Tuning the band gap of Si3SnO8 (C2/m) through the share of Si replaced by Ge

Using LDA in GPAW with local orbitals, we determine the share of Si replaced by Ge at which Si3SnO8 (C2/m) attains a band gap of 1.498 eV, to within 0.100 eV. All crystal structures are relaxed beforehand with PBEsol. We compute this quantity only at 0, 33.3, 66.7 and 100 %.

Starting at 0 %, we obtain a value of 3.086 eV.

Because the first run sits at an extreme setting and its value exceeds the target, every remaining candidate lies on one side. The next run uses 66.7 % and yields 1.523 eV. The result meets the tolerance, and no further runs are needed.